For ZrN (rock salt), the share of Zr replaced by Ti is varied until the lattice parameter a reaches 3.22 Å within 0.01 Å. All runs use PET-OMAD-S in UPET 0.3.1. The workflow accepts 0, 33.3, 66.7 and 100 % as settings and no others.

At 33.3 %, the first run yields 3.14 Å. The value is below the target, and the direction is not yet known. A second run is made at 66.7 %, giving 3.06 Å. The direction was wrong. A run at 0 %, on the opposite side, gives 3.22 Å. The target is met at 0 %, with 3.22 Å. This took three runs.